We searched 11 crystals of space group P3m1 for a Young's modulus of 145.35 GPa (tolerance 8.00 GPa), calculating one candidate after another with LDA in VASP. From earlier calculations, the candidates have the following mean nearest-neighbour distances:

```
candidate,mean nearest-neighbour distance (Å)
YScGaN3,2.220
Ga3SbAsP,2.415
Al2GaInP4,2.371
MgZnSe2,2.449
Mg3TeS2,2.476
MgCdS2,2.446
Mg3Te2Se,2.652
Ga2InN3,1.966
Al3SbAsP,2.436
Ni2PdPtSi2,2.301
B3SbAsP,2.024
```

Going by earlier results for crystals of space group P3m1, candidates with a larger mean nearest-neighbour distance should mostly have a lower Young's modulus, so the choice is made on that basis. The first candidate is MgCdS2, with a Young's modulus of 48.64 GPa. The result is below the target, so we moved to YScGaN3, whose mean nearest-neighbour distance is smaller at 2.220 Å. It gives 233.26 GPa. From the last two runs, a linear estimate points to a mean nearest-neighbour distance of about 2.328 Å. Ni2PdPtSi2, with 2.301 Å, is closest among the rest and yields 140.40 GPa. This meets the target of 145.35 GPa, so it is the crystal in question.